Using UPET 0.3.1 and PET-OMat-S, we look for the biaxial strain in the (110) plane at which the calculated volume per atom of Be5Pd (F-43m) equals 9.00 Å³, allowing a deviation of 0.01 Å³. The calculations in this exercise can only be run at the following settings: -1, -0.5, 0, +0.5 and +1 %.

As a starting point we take 0 %, and the result is 8.93 Å³.

Since the value is too low and stretching a crystal usually gives it more volume, there is no need to test settings on the other side. The next run, at +1 %, produces 9.07 Å³.

The linear estimate based on the last two runs is about +0.50 %. Since +0.5 % is the nearest setting we have, we run there and find 9.00 Å³.

The result is within the accepted tolerance, so we can stop.